## Screening crystals that contain fluorine for a specified minimum direct gap

Out of 13 crystals that contain fluorine, I looked for one with a minimum direct gap of 2.039 eV, within 0.100 eV. Each candidate was calculated in turn using PBE+D3(BJ) in VASP. Values of the formation energy from earlier calculations are available for all the candidates and are listed in the table.

| candidate | structure | formation energy (eV/atom) |
|---|---|---|
| LiMgF3 | cubic perovskite | −3.141 |
| MgAgF3 | cubic perovskite | −2.507 |
| Sr2SnPbF8 | P4mm | −3.100 |
| SiGeN2F2 | Cmmm | −1.123 |
| AgSbBr2F2 | Pmn2_1 | −1.296 |
| SbAsF6 | Pm | −2.232 |
| ZrF4 | Ccce | −3.653 |
| HfTiF8 | P2 | −3.480 |
| BaPbF4 | P4/nmm | −3.126 |
| LiSbNF | R3m | −1.130 |
| TiSnF8 | Cmmm | −2.826 |
| CdHgH3F | Amm2 | −0.173 |
| LiPNF | R3m | −1.238 |

Among crystals that contain fluorine, previous results show that the minimum direct gap is mostly smaller where the formation energy is higher, so the choice was guided by the formation energy.

The first candidate is MgAgF3, and its minimum direct gap comes out as 2.688 eV. Since the result is too high, I moved to SbAsF6, whose formation energy is higher at −2.232 eV/atom, and this gives 4.976 eV. For SbAsF6 the value went the wrong way, which shows that the formation energy does not decide everything. The search carries on from here. Since the result is too high, I moved to CdHgH3F, whose formation energy is higher at −0.173 eV/atom, and this gives 2.079 eV. The result is within the tolerance of the target, which means this is the crystal being looked for. The search took three runs.